### Locating the strain along the line at right angles to a shortest lattice vector under uniaxial stress at which ReMoSe4 (single layer) attains a given work function

We sought the strain along the line at right angles to a shortest lattice vector under uniaxial stress at which the work function of ReMoSe4 (single layer) reaches 4.41 eV to within 0.01 eV, using r2SCAN calculations in VASP. Structural relaxation had been performed separately, using PBE, before the properties were calculated. Runs are available at -1.6, -0.8, 0, +0.8 and +1.6 % and at no other settings.

The first run was performed at 0 % and gave 4.48 eV. The value is too high, and one point alone does not indicate the direction of the trend. A second run at -0.8 % gave 4.44 eV. A linear estimate based on the last two runs places the target near -1.40 %. We therefore calculated at -1.6 %, the closest available setting, and obtained 4.41 eV. The result is within the tolerance, and no further runs were needed. In total the search took three runs.